At which strain along [110] under uniaxial stress does the minimum direct gap of SiO2 (rutile) reach 8.01 eV, within 0.01 eV? G0W0@LDA calculations in ABINIT are used to find out. Before the property calculations, each structure was relaxed with PBEsol. Runs are available only at -3.6, -2.4, -1.2 and 0 %.

We begin at -3.6 % and obtain 8.30 eV. The starting run, at the edge of the range, returned a value above the target. This leaves settings on a single side. The run with -2.4 % follows and yields 8.23 eV. The change was in the right direction but too small. Going further, to -1.2 %, gives 8.13 eV. A straight line through the last two runs reaches the target at about +0.2 %. The nearest available setting, 0 %, gives 8.01 eV. The result matches the target of 8.01 eV within the tolerance, so the search stops after four runs.